The band gap of SnO2 (rutile) should come to 0.87 eV, within 0.01 eV. Calculations in the unnamed code with PBEsol show at which biaxial strain in the plane normal to [001] this happens. Runs are possible only at 0, +0.6, +1.2, +1.8, +2.4 and +3 %.

We start at 0 % and get 0.92 eV.

The opening run takes an extreme setting. Its value comes out too high, so only the settings on one side stay in play. Next is +0.6 %, which gives 0.87 eV.

With 0.87 eV at +0.6 %, the search ends after two runs.